Looking through crystals of space group P3m1 that contain sulfur for a given minimum direct gap

Among 9 crystals of space group P3m1 that contain sulfur, I searched for one with a minimum direct gap of 1.006 eV, within 0.030 eV. The calculations used optB88-vdW in VASP, one candidate per run.

The mean nearest-neighbour distance of every candidate is already known from earlier calculations. I have listed them below.

| candidate | mean nearest-neighbour distance (Å) |
|---|---|
| GeBi3SbS7 | 2.7604 |
| Mo2SeS3 | 2.4430 |
| ZrSeS | 2.6179 |
| W2SeS3 | 2.4488 |
| MoSeS | 2.4766 |
| Ge2BiSbS5 | 2.7295 |
| SiSeS | 2.4003 |
| SnSeS | 2.6692 |
| HfSeS | 2.5961 |

The choice was guided by earlier results for crystals of space group P3m1 that contain sulfur. In those, a larger mean nearest-neighbour distance mostly came with a smaller minimum direct gap.

The search began with SiSeS. That gives 1.399 eV.

Too high, so I picked HfSeS, whose mean nearest-neighbour distance is larger at 2.5961 Å. Its result is 1.573 eV.

The rule of thumb doesn't hold for HfSeS. Its result moved away from the target, so mean nearest-neighbour distance is not the whole story. We need a lower value, so we choose GeBi3SbS7, with a larger mean nearest-neighbour distance of 2.7604 Å. Its result is 0.577 eV.

A straight line through the last two results puts the target at a mean nearest-neighbour distance of about 2.6896 Å. SnSeS comes nearest among those left, at 2.6692 Å. It gives 1.011 eV.

So this is the crystal that meets 1.006 eV.